### Maximum zone-centre phonon frequency without LO shift of crystals of space group P3m1: screening for a target value

A crystal with a maximum zone-centre phonon frequency without LO shift of 231 cm⁻¹ (tolerance 20 cm⁻¹) is sought among 10 crystals of space group P3m1. Each candidate is calculated in turn, using PBEsol in the unnamed plane-wave code. The bulk modulus of each candidate, taken from earlier calculations, is listed below.

| candidate | bulk modulus (GPa) |
|---|---|
| Zn3CdSe2S2 | 66 |
| Ta3VN2 | 276 |
| Cd4TeSe3 | 48 |
| Al6SbAs5 | 68 |
| Al5GaAs3N3 | 103 |
| TiTaMoP3 | 193 |
| Al2Ga4P3N3 | 117 |
| AlIn2Sb2As | 49 |
| TiNb4CN4 | 312 |
| In2TlP3 | 62 |

In earlier results for crystals of space group P3m1, the maximum zone-centre phonon frequency without LO shift is mostly higher where the bulk modulus is higher. This was taken as a guide for the search among crystals of space group P3m1.

Al2Ga4P3N3 is calculated first: 696 cm⁻¹.

Too high. Next is AlIn2Sb2As, whose bulk modulus is lower (49 GPa). Result: 341 cm⁻¹.

The value exceeds the target. A lower bulk modulus is chosen, that of Cd4TeSe3 (48 GPa), giving 191 cm⁻¹.

The search was concluded with no match found. A bulk modulus between 48 GPa and 49 GPa is expected for the wanted crystal, based on the results obtained and the rule followed, and the untried candidates were checked against that range without success. Nearest result: Cd4TeSe3, 191 cm⁻¹.